## Tuning the electron affinity of Zn5Te2S3 (C2) by thickness of a film with (100) faces

Target: an electron affinity of 3.75 eV for Zn5Te2S3 (C2), to within 0.04 eV. Variable: thickness of a film with (100) faces. Calculations: PBE, SIESTA. The calculations used structures previously relaxed with PBEsol. Calculations are available only at 4.5, 8.9, 13.4 and 17.8 Å.

At 17.8 Å, the calculation yields 3.95 eV. Run 1 was placed at a boundary setting and returned a value above the target. All remaining candidates lie on one side of it. The next run, at 8.9 Å, returned 3.77 eV. This meets the target within the tolerance. No further runs were made.